Using r2SCAN in GPAW 26.7.0, we looked for the share of Se replaced by S at which the lattice parameter a of InSe (single layer) comes to 3.868 Å, allowing a deviation of 0.008 Å. The available runs are restricted to 0, 25, 50, 75 and 100 %, and intermediate settings were not computed.

A first calculation at 50 % yields 3.946 Å.
The value is above the target, but a single run gives no direction, so we tried 75 % next and obtained 3.909 Å.
That step went the right way but not far enough, so we moved further to 100 %, which gives 3.871 Å.
With this the target of 3.868 Å is met within the tolerance, and the search is complete.